# The biaxial strain in the (100) plane required for a target mean nearest-neighbour distance of WMoSe4 (Pmma)

The mean nearest-neighbour distance of WMoSe4 (Pmma) should reach 2.5361 Å, within 0.0009 Å. The biaxial strain in the (100) plane needed for this is found from MACE-MPA-0+D3(BJ) calculations in MACE. Calculations are available only at the following settings: -2, -1, 0, +1 and +2 %.

At 0 %, the first run yields 2.5320 Å.
It is known that stretching a crystal usually moves its atoms apart. As the value is too low, the search moves to +1 % and obtains 2.5367 Å.
The target of 2.5361 Å is thus met within the tolerance, and the search stops here.